Using SevenNet-l3i5+D3(BJ) in SevenNet 0.13.0, we searched for the pressure that brings the mean nearest-neighbour distance of Zr3HfS8 (P-42m) to 2.544 Å, with a tolerance of 0.001 Å. Only the settings 0, 1.5, 3 and 6 GPa were available for runs, and no values between them have been computed.

The first run, at 0 GPa, gave 2.559 Å. The value obtained so far was too high, and since pressure usually brings the atoms closer together, the search moved to 1.5 GPa, which gave 2.551 Å. A linear estimate from the latest two points places the target at roughly 2.8 GPa, and the run at the nearest setting, 3 GPa, returned 2.544 Å. That is close enough to the target of 2.544 Å, and no further runs were needed.